Target: a band gap of 0.23 eV for Ga2TeSe (P-6m2), within 0.01 eV. The setting varied is strain along [11-20] under uniaxial stress, and each run is carried out with PBE+D3(BJ) in VASP. Only the settings -2.4, -1.6, -0.8 and 0 % are available for runs in this workflow.

We start at 0 %, which gives 0.17 eV.

With the first run at the limit of the range giving too low a value, the remaining settings all lie on one side of it. Of these, -1.6 % is taken next. The result is 0.29 eV.

The last two runs, joined by a straight line, point to about -0.80 %. Running at the nearest available setting, -0.8 %, gives 0.23 eV.

With this value inside the tolerance, the workflow finishes.

The following table records each of the runs in turn, from first to last.

| strain (%) | band gap (eV) |
|---|---|
| 0 | 0.17 |
| -1.6 | 0.29 |
| -0.8 | 0.23 |